The question was which of 15 crystals of space group P-42m reaches a lattice parameter a of 5.4941 Å within 0.0700 Å, and we answered it by calculating one candidate at a time with PET-MAD-S 1.6 in UPET.

The mean atomic mass, already known for every candidate, is listed below.

| candidate | mean atomic mass (u) |
|---|---|
| YAlGa2N4 | 38.92 |
| Cu2AuAsS4 | 65.90 |
| Cu2AuAsSe4 | 89.36 |
| ScAl2GaN4 | 28.08 |
| In4SbAs2P | 95.23 |
| Si14GePb | 42.06 |
| Al4Sb2AsP | 57.17 |
| Cu2AuAsTe4 | 113.67 |
| AlGa6InN8 | 42.01 |
| Ga4Sb2AsP | 78.54 |
| YTi2AlN4 | 33.46 |
| Mg3Cd3Sb4 | 89.72 |
| Si14GeC | 29.86 |
| MgZn2CdSe4 | 72.92 |
| Al5Ga2AsN8 | 28.83 |

Earlier results for crystals of space group P-42m show that those with a higher mean atomic mass mostly have a larger lattice parameter a, which guides the choice among these candidates.

For YAlGa2N4, the first candidate, the lattice parameter a is 4.6902 Å.

As this falls short of the target, we moved to MgZn2CdSe4, a crystal with a higher mean atomic mass (72.92 u), which gives 5.8220 Å.

The last two results, taken on a straight line, call for a mean atomic mass near 63.07 u, and the best match remaining, Cu2AuAsS4 with 65.90 u, gives 5.4585 Å.

With this the target of 5.4941 Å is met within the tolerance, and this crystal is the answer.